# Target lattice parameter a for ZrHfSiGe (Pmn2_1): search over share of Zr replaced by Sc

The share of Zr replaced by Sc is sought at which ZrHfSiGe (Pmn2_1) has a lattice parameter a of 3.7503 Å, to within 0.0050 Å. The lattice parameter a is calculated with PBEsol using VASP 6.6.1. Runs can be performed at 0, 25, 50, 75 and 100 %, and at no other setting.

A first calculation at 0 % gives 3.8204 Å. The first run used the extreme setting at one end of the available range, and its value was already too high. Only settings on one side of it could therefore bring the value down, and the next run used 25 %, which gave 3.7965 Å. Linear estimation from the last two runs places the target near 73 %. The closest available setting, 75 %, gives 3.7481 Å. The deviation from the target is within the tolerance. The search therefore ends.